For SrLaCuO4 (I4mm), the biaxial strain in the (001) plane is varied until the mean nearest-neighbour distance comes to 2.1198 Å within 0.0010 Å, with each run calculated by PET-MAD-S 1.6 in UPET. We can run the calculations at -3, -1.5, 0, +1.5 and +3 %, and at no other settings.

The search begins at 0 %, which gives 2.1022 Å. Since the value is too low and a single run gives no direction, +3 % is tried next, with a result of 2.0917 Å. Wrong direction. Turning to the other side, -1.5 % gives 2.1128 Å. From the last two runs, a straight line puts the target at about -3.0 %. Closest to that is -3 %, with a result of 2.1204 Å. That is close enough to 2.1198 Å, and the search stops after four runs.